# Selecting a crystal by band gap among crystals of space group P2_1/c that contain oxygen

Here, 12 crystals of space group P2_1/c that contain oxygen are candidates, and the task is to find one whose band gap is 1.87 eV, within 0.20 eV. Band gap is calculated for each in turn with PBEsol in GPAW. The crystal structures had been relaxed with r2SCAN before these calculations.

Below, the known mean atomic mass is given for each candidate.

| candidate | mean atomic mass (u) |
|---|---|
| CuBO2 | 27 |
| ZrO2 | 41 |
| WO2 | 72 |
| TaNO | 70 |
| SiGeO4 | 27 |
| NaHSO4 | 17 |
| Ba2Bi2O5 | 86 |
| LiBO2 | 12 |
| K6Si2O7 | 27 |
| NaCO2 | 17 |
| NaBO2 | 16 |
| NaTeHO4 | 31 |

Earlier results for crystals of space group P2_1/c that contain oxygen show that those with a higher mean atomic mass mostly have a smaller band gap, and this guides the choice. The search begins with ZrO2, which gives 3.41 eV. Since the result is too high, TaNO is chosen for its higher mean atomic mass (70 u). It gives 1.87 eV. The search is complete, since this crystal's result is within the tolerance.